At which biaxial strain in the (001) plane does the phonon-limited electron mobility at 300 K of Zn2TeS (P-4m2) reach 525 cm²/(V s), within 1 cm²/(V s)? We answer this with PBEsol calculations in Quantum ESPRESSO 7.5. The mobility also draws on other calculations: HSE06 bands from VASP, and GGA electron–phonon couplings from Quantum ESPRESSO. Only -1.5, 0, +1.5 and +3 % can be chosen as settings for a run.

Our first calculation is at +3 %. It gives 512 cm²/(V s). With the first run at one end of the range giving too low a value, the search can only continue toward the other end. The next step is +1.5 %, which yields 519 cm²/(V s). Fitting a straight line through the last two results gives about +0.2 %. The next run is at 0 %, as close as we can get, and it gives 525 cm²/(V s). This matches the target of 525 cm²/(V s) within the tolerance, so the search stops after three runs.

The table below lists every run described above, in the order in which it was made.

\begin{tabular}{lr}
\hline
strain (\%) & electron mobility at 300 K (cm²/(V s)) \\
\hline
3 & 512 \\
1.5 & 519 \\
0 & 525 \\
\hline
\end{tabular}